**Finding the pressure at which ZrSnSe4 (Cmmm) reaches a target density**

The task is to bring the density of ZrSnSe4 (Cmmm) to 5.761 g/cm³, within 0.020 g/cm³, by changing the pressure. Each run is a PET-OMAD-S calculation in UPET. The choice is limited to 0, 1.5, 3, 4.5 and 6 GPa. A run at a setting in between is not possible.

Our first calculation is at 6 GPa. It yields 5.958 g/cm³. From physics we know that pressure raises the density. The current value is too high, so we move to 4.5 GPa. The result is 5.856 g/cm³. Fit a straight line to the last two points. It predicts the target at about 3.1 GPa. So we try 3 GPa, which gives 5.748 g/cm³. It is within the tolerance. So three runs were enough to reach the target.